### The biaxial strain in the (0001) plane at which W3Mo5N8 (P3m1) reaches the wanted volume per atom

In this part we want to find the biaxial strain in the (0001) plane at which the volume per atom of W3Mo5N8 (P3m1) reaches 10.23 Å³, within 0.03 Å³. To answer this we ran calculations with PBE in Quantum ESPRESSO. Only the settings 0, +1, +2 and +3 % were possible for the runs.

At +1 %, the result is 10.31 Å³. Our current value is too high. From physics we expect that stretching a crystal usually gives it more volume. Following that, we chose 0 %, and it gave 10.18 Å³. We could not find a setting that hits 10.23 Å³ within the tolerance. It sits between the results of the neighbouring settings 0 % and +1 %. Of these, 0 % comes closest with 10.18 Å³. Drawing a straight line between them suggests the target would be reached at about +0.4 %.